The aim was to find, among 9 crystals of space group P3m1, one whose effective electron mass is 0.118 mₑ to within 0.020 mₑ. I used LAK in VASP and calculated one candidate at a time. I start from the minimum direct gaps obtained in earlier calculations, which the table below gives for each candidate.

| candidate | minimum direct gap (eV) |
|---|---|
| Zn2Hg2SeS3 | 0.7 |
| Al3Sb2As | 0.9 |
| Al2BN3 | 5.2 |
| BaTiO3 | 2.4 |
| GaB2PN2 | 1.7 |
| HfSiC2 | 1.5 |
| AlGaInN3 | 1.4 |
| CaMg2BiP | 1.1 |
| AlB2PN2 | 2.0 |

For crystals of space group P3m1, earlier results indicate that a larger minimum direct gap mostly goes with a larger effective electron mass, and I chose the candidates with this in mind.

My first calculation was for HfSiC2. The result is 0.692 mₑ. Since the result is too high, the next candidate has a smaller minimum direct gap. I chose Zn2Hg2SeS3 (0.7 eV), which gives 0.105 mₑ. I therefore take this crystal as the answer to the search, after two runs in total.